We run Quantum ESPRESSO with rev-vdW-DF2 at several values of the pressure until the lattice parameter c of NbS2 (P6_3/mmc) lies within 0.040 Å of 11.330 Å. Runs are possible only at 0, 2, 4, 6 and 8 GPa, and the search therefore stays within this set.

We begin with a run at 0 GPa. It gives 12.195 Å. The current value is too high. Since pressure usually shortens the lattice parameters, the search moves to 4 GPa, which gives 11.625 Å. A straight line through the two latest runs points to about 6.1 GPa. The closest available setting, 6 GPa, returns 11.470 Å. A linear estimate from the last two runs places the target near 7.8 GPa. We run at 8 GPa, the closest setting available, and obtain 11.349 Å. This lies within the tolerance, and the search ends after four runs.